### The electron affinity of single layers and the choice of a candidate

Which of 9 single layers has an electron affinity of 4.40 eV, within 0.04 eV? The electron affinity is calculated with PBE in GPAW, one candidate at a time. Structural relaxation had been carried out earlier with PBEsol, not with the method of these calculations.

From earlier calculations, the candidates have the following values of band gap.

```
candidate   band gap (eV)
CrBr3                1.67
HfTeS                0.22
GeSnSe2S2            0.46
MgTiO3               3.56
GeBr2                2.34
MnCdBr2Cl2           1.86
BiSbTe2S             0.81
MgMnBr4              1.96
GaInS2               2.11
```

The choice is guided by earlier results for single layers: in these, a larger band gap mostly accompanies a smaller electron affinity.

First, GaInS2 is calculated, giving 4.08 eV. This is too low, so a crystal with a smaller band gap is taken next: MnCdBr2Cl2, whose band gap is 1.86 eV. It gives 4.24 eV. A linear estimate places the target at a band gap of about 1.61 eV. Among the remaining candidates, CrBr3 is nearest with 1.67 eV, and its result is 4.48 eV. The search ends here without a match. On the results so far and the rule guiding the search, the sought crystal should have a band gap between 1.67 eV and 1.86 eV, but none of the untried candidates falls in that range. The nearest result was that of CrBr3, at 4.48 eV.